Finding a crystal with a set mean nearest-neighbour distance among crystals of three elements

Aim: among 9 crystals of three elements, find one with a mean nearest-neighbour distance of 3.08 Å (tolerance 0.03 Å). Each candidate is calculated in turn with SCAN, using GPAW 26.7.0. Known mean atomic mass for all candidates:

| candidate | mean atomic mass (u) |
|---|---|
| GeSnTe2 (P4/mmm) | 111.6 |
| SrZrO3 (cubic perovskite) | 45.4 |
| Mg3CdS4 (P-43m) | 39.2 |
| Ti2CuAu (P4mm) | 89.1 |
| Sr2SeS (P4/mmm) | 71.6 |
| HfGeO3 (cubic perovskite) | 59.8 |
| Ca2SeS (P4/mmm) | 47.8 |
| Mg2FeH6 (Fm-3m) | 12.3 |
| Rb3AuO (Pm-3m) | 93.9 |

Past results for crystals of three elements: where the mean atomic mass is higher, the mean nearest-neighbour distance is mostly larger too. Choosing candidates on that basis.

First candidate: SrZrO3, mean nearest-neighbour distance 2.24 Å.

Result below target. Next candidate Rb3AuO, whose mean atomic mass of 93.9 u is higher. It gives 2.98 Å.

From a linear estimate the target should lie at a mean atomic mass of about 100.5 u. The nearest candidate still untried is GeSnTe2, at 111.6 u, which gives 3.07 Å.

This crystal meets the target of 3.08 Å. Search ended after three runs.